At which biaxial strain in the (001) plane does the band gap of SiGe2 (C2/m) reach 1.301 eV, within 0.009 eV? B3PW91 calculations in PySCF answer this. Before these calculations, PBEsol relaxes the crystal structures. The set of possible settings consists of -0.5, 0, +0.5 and +1 % and nothing in between.

At 0 %, the first calculation yields 1.461 eV. The value is too high. A single run cannot show the direction, so a second run at +1 % follows and gives 1.300 eV. The search ends at +1 %, where the value of 1.300 eV meets the target, after two runs. An interpolation between the runs gives about +0.994 % for exactly 1.301 eV.